Among 10 crystals that contain tungsten, the search looks for a band gap of 4.51 eV, allowing 0.20 eV. Each candidate is calculated separately with PBEsol in the unnamed plane-wave code.

The candidates and their known mean atomic masses:

```
candidate	structure	mean atomic mass (u)
WCl6	R-3	57
K2WO4	C2/m	47
WS3	ReO3 type	70
WO3	P4/ncc	58
Al5W	P6_322	53
W3O	Pm-3n	142
CaWO4	I4_1/a	48
WSb	NiAs type	153
CoW3	Fm-3m	153
KCaInWO6	F-43m	47
```

Among crystals that contain tungsten, a higher mean atomic mass has mostly gone with a smaller band gap in earlier results. The search uses this as a guide.

Run 1: W3O, with a band gap of 0.00 eV. The value is too low. The candidate K2WO4 has a lower mean atomic mass, 47 u, and its result is 4.57 eV. With this result inside the tolerance, the crystal is identified and the search is complete after two runs.